A prescribed volume per atom for TiNbN2 (P4/mmm) and the biaxial strain in the (001) plane required to reach it

The following question is considered: at which biaxial strain in the (001) plane is a volume per atom of 10.30 Å³ obtained for TiNbN2 (P4/mmm), within 0.03 Å³? It is answered by calculations with vdW-DF-cx in VASP. The settings open to calculation are restricted to -1.6, -0.8, 0, +0.8 and +1.6 %.

At 0 %, the first run yields 10.18 Å³. The value obtained so far is too low. Since stretching a crystal usually gives it more volume, the next run is made at +0.8 %, which gives 10.31 Å³. This value lies within the tolerance of the target, so the search is concluded after two runs.